This search covers 15 crystals that contain oxygen. The aim is a band gap of 2.5 eV, with a tolerance of 0.2 eV, and the band gap is computed with r2SCAN in the unnamed plane-wave code for one candidate at a time. The candidates and their known mean atomic mass are listed in the table.

```
candidate,structure,mean atomic mass (u)
TiGeO3,cubic perovskite,33.7
HfO,P-62m,97.2
La2ScAl3O9,P-3m1,36.5
ZrSiO4,I4_1/amd,30.6
VRu2WO8,Cmmm,47.1
TiSn3O8,P3m1,44.3
Ta2MoO8,Cmm2,53.3
BaSc2HfO6,R32,50.2
La3InO,Pm-3m,109.5
Zr3NbO8,Pmmm,41.2
BaTi2SnO7,Imma,42.2
HfTi2WO8,Cm,48.8
ScPO4,I4_1/amd,23.3
BaTi2PbO6,Fm-3m,53.6
ZrSiO4,Cmmm,30.6
```

A useful guide comes from earlier results for crystals that contain oxygen: where the mean atomic mass is higher, the band gap is mostly smaller. For the first candidate, HfO, the result is 0.0 eV. The result is below the target, which points to a crystal with a lower mean atomic mass. Next is BaTi2PbO6 (53.6 u), giving 2.2 eV. From a linear estimate through the last two points, the target corresponds to a mean atomic mass near 47.7 u. The closest candidate left is VRu2WO8, at 47.1 u, which yields 0.0 eV. This is a step away from the target. VRu2WO8 does not follow the rule of thumb, so the mean atomic mass cannot be the whole story. Since the value is too low, we picked ScPO4, which has a lower mean atomic mass of 23.3 u. The result is 5.2 eV. The last two results define a straight line that reaches the target at a mean atomic mass of about 35.7 u. Among those left, La2ScAl3O9 is closest (36.5 u), and its result is 2.5 eV. That matches the target of 2.5 eV within the tolerance, and the search ends after five runs.